## Identification of a crystal with the required electron affinity among films that contain aluminium

Sought is the crystal among 11 films that contain aluminium with an electron affinity of 4.203 eV, within 0.100 eV. The electron affinity is calculated one candidate at a time with HSE06@PBE in GPAW. Structures relaxed beforehand with PBEsol were used.

For each candidate, the band gap from previous calculations is shown in the table below.

```
candidate,crystal structure,film,band gap (eV)
AlBN2(11-20),R3m,8.5 Å,3.774
Al3AsP2(11-20),P3m1,7.8 Å,1.960
AlGaS3(100),C2/m,15.1 Å,1.998
Al4Ga2Sb3P3(11-20),–,"9 Å, P at the surface",1.212
AlIn2SbP2(100),Imm2,4.2 Å,2.045
Al2AsP(11-20),R3m,15.8 Å,1.738
Al2InAs2P(010),Cm,8.1 Å,1.927
Al2InAs3(11-20),P3m1,6.2 Å,0.951
AlAs(10-10),wurtzite,13.9 Å,2.146
Al3InAs4(010),Cm,4.1 Å,2.453
YAlO3(11-20),P3m1,9.9 Å,5.011
```

The choice is guided by a trend seen in earlier results for films that contain aluminium: as the band gap rises, the electron affinity mostly falls.

YAlO3(11-20) is calculated first, giving 2.171 eV. Too low. A smaller band gap is chosen next, that of Al3InAs4(010) (2.453 eV), which yields 3.446 eV. The result is too low. Al2AsP(11-20), whose band gap is smaller at 1.738 eV, follows and gives 4.159 eV. The search among the crystals ends here, since this one fulfils the condition.